How the biaxial strain in the (0001) plane controls the Fermi velocity of GaInAs2 (R-3m)

The task is to find the biaxial strain in the (0001) plane at which GaInAs2 (R-3m) has a Fermi velocity of 7.461 ×10⁵ m/s, to within 0.002 ×10⁵ m/s, using calculations with PBE in VASP. For this task, the runs have been set up at -1.6, -0.8, 0, +0.8 and +1.6 % and at no other settings.

At 0 %, where we start, the calculation gives 7.520 ×10⁵ m/s. The value lies above the target. Since one run does not show the direction, we try -1.6 % next, which gives 7.455 ×10⁵ m/s.

Since the results at -1.6 % and 0 % bracket the target, the next run is at -0.8 %, in between, and gives 7.460 ×10⁵ m/s. That is close enough to the target of 7.461 ×10⁵ m/s, and the search stops after three runs. For an exact value of 7.461 ×10⁵ m/s, interpolation between the runs gives a setting of about -0.787 %.

The following table gathers the runs just described, keeping the order in which they were done.

```
strain (%),mean Fermi velocity (×10⁵ m/s)
0,7.520
-1.6,7.455
-0.8,7.460
```